To find the biaxial strain in the (11-20) plane that gives Si2GeN4 (R3m) a minimum direct gap of 2.58 eV (within 0.03 eV), I ran a series of PBE calculations in SIESTA. Before these calculations, the structures had been relaxed with a different method, LDA. The set of settings is fixed at 0, +1.2, +2.4 and +3.6 %, and runs outside that set are not possible.

The first calculation is at 0 % and yields 2.72 eV.

The first run used a setting at one end of the range, and its value came out too high. That leaves only the settings on one side, so the next run uses +1.2 %. It gives 2.59 eV.

That counts as a match for the target, and the search is finished after two runs.